## Finding a crystal with a given electron affinity among films with (11-20) faces

The question was which of 10 films with (11-20) faces has an electron affinity of 2.8 eV, within 0.1 eV. The electron affinity was calculated with r2SCAN in VASP, for one candidate at a time. The table below gives the band gap for each candidate, as obtained in earlier calculations.

| candidate | crystal structure | film | band gap (eV) |
|---|---|---|---|
| MgSe(11-20) | wurtzite | 10.6 Å | 3.483 |
| ZnHgTeSe(11-20) | P3m1 | 6.4 Å | 1.816 |
| Li2S(11-20) | P6_3/mmc | 3.9 Å | 3.513 |
| ZnHgSeS(11-20) | R3m | 6.0 Å | 1.725 |
| Cd2PI(11-20) | P3m1 | 4.3 Å | 2.538 |
| MgSiN2(11-20) | R-3m | 5.7 Å | 2.732 |
| Ga3AlAs4(11-20) | P3m1 | 6.0 Å | 1.177 |
| GaInSb2(11-20) | R3m | 8.9 Å | 0.871 |
| ZnCdO2(11-20) | R3m | 3.4 Å | 1.906 |
| Si2Ge3Sn(11-20) | P3m1 | 4.1 Å, H-capped | 2.297 |

Among films with (11-20) faces, earlier results indicate that the electron affinity is mostly smaller where the band gap is larger. This served as a guide in the search.

The first candidate taken was ZnHgSeS(11-20), and its electron affinity came out as 4.2 eV.

Too high a result was obtained, and the next candidate, MgSiN2(11-20), was picked for its larger band gap of 2.732 eV. Its result is 2.1 eV.

A linear estimate from the last two results places the target at a band gap of about 2.396 eV. The nearest remaining candidate is Si2Ge3Sn(11-20), at 2.297 eV, which gave 2.8 eV.

A value of 2.8 eV was obtained for Si2Ge3Sn(11-20), which meets the target of 2.8 eV. Three runs were needed in all.